We are looking among 12 elemental crystals for one with a maximum zone-centre phonon frequency without LO shift of 88.47 cm⁻¹, give or take 20.00 cm⁻¹. Each candidate is calculated separately with PBEsol in CP2K 2026.2. Here is the volume per atom of each candidate, as found in earlier calculations.

```
candidate  structure  volume per atom (Å³)
Re               hcp                 14.55
Si          P6_3/mmc                 20.24
Ti               hcp                 16.78
Hf               hcp                 21.83
Co               hcp                 10.45
Sn           diamond                 36.97
Fe               hcp                  9.87
Zr               hcp                 22.68
Te            P3_121                 33.11
Sc               hcp                 23.68
La               hcp                 36.90
C            diamond                  5.67
```

In earlier results for elemental crystals, the maximum zone-centre phonon frequency without LO shift was mostly lower where the volume per atom was larger. This tells us which candidate to try next.

1. The first candidate is Zr, and its maximum zone-centre phonon frequency without LO shift comes out as 164.79 cm⁻¹.
2. Too high, which points to a larger volume per atom. Sc, at 23.68 Å³, gives 232.27 cm⁻¹.
3. Sc went the wrong way despite its volume per atom. So volume per atom alone does not decide it, and the search goes on. Since that is too high, we choose Te, with a larger volume per atom of 33.11 Å³, and obtain 120.88 cm⁻¹.
4. The linear estimate from the last two results is a volume per atom of about 35.85 Å³. Of those left, La is nearest at 36.90 Å³: 80.45 cm⁻¹.

The search stops with this crystal, since it is the one we were looking for.